The task: find the biaxial strain in the (001) plane at which Ga4SbAs2P3 (Cm) has a mean nearest-neighbour distance of 2.415 Å, give or take 0.001 Å. Each trial is a PBEsol calculation run in VASP. Keep in mind that results can be obtained for -2, -1, 0, +1 and +2 % only, so those are the settings we can check.

The first run, at 0 %, gives 2.410 Å. The value so far is too low. Since stretching a crystal usually moves its atoms apart, the next setting should be +2 %. It gives 2.420 Å. Using a linear estimate through the last two points gives about +1.0 %. The nearest setting is +1 %, and there the value is 2.415 Å. That is close enough to the target of 2.415 Å, and we can stop.

Here is the complete list of runs, in the order in which they were done.

```
strain (%)  mean nearest-neighbour distance (Å)
0                                         2.410
2                                         2.420
1                                         2.415
```